The aim of this search is the biaxial strain in its plane that brings the band gap of ScAlCl6 (single layer) to 4.368 eV within 0.006 eV. All runs use SCAN in VASP. For this question I am limited to the settings 0, +0.75, +1.5 and +3 %, and I cannot place runs between them.

At 0 % I get 4.402 eV.

Since the first value, taken at one end of the available settings, was too high, the remaining candidates all lie on a single side. Next comes +1.5 %, and it gives 4.339 eV.

Drawing a straight line through the last two results, I estimate the target at roughly +0.81 %. I ran the closest available setting, +0.75 %, and got 4.367 eV.

This result lies within the tolerance, and I ended the search at this point.